The goal is a crystal with a bulk modulus of 214 GPa, within 6 GPa. The candidates are 15 crystals of space group Pmn2_1 that contain oxygen. We compute them one after another with MACE-MPA-0 in MACE.

For each candidate, the formation energy is known from previous calculations. These values are shown below.

```
candidate  formation energy (eV/atom)
HfNbO4                         −3.020
Sc2ZrPbO6                      −3.081
TiSiO4                         −2.932
LaLu2AlO6                      −3.412
Li2CdSiO4                      −2.323
TaNbO4                         −2.688
Ca2SeSO6                       −2.155
BeCdO2                         −1.859
CdTeO4                         −1.066
MgBi2O6                        −1.313
Sc2SnPbO6                      −2.527
ZnBeO2                         −2.128
Li2CdGeO4                      −1.907
Sc2HfPbO6                      −3.129
ZnBi2O6                        −1.004
```

Earlier results for crystals of space group Pmn2_1 that contain oxygen show that a higher formation energy mostly goes with a lower bulk modulus. This trend guides the choice of candidates.

We start with TiSiO4, which gives 237 GPa. The value lies above the target, so we move to a higher formation energy. TaNbO4 has −2.688 eV/atom and gives 215 GPa. This crystal is therefore the one sought, and the search ends.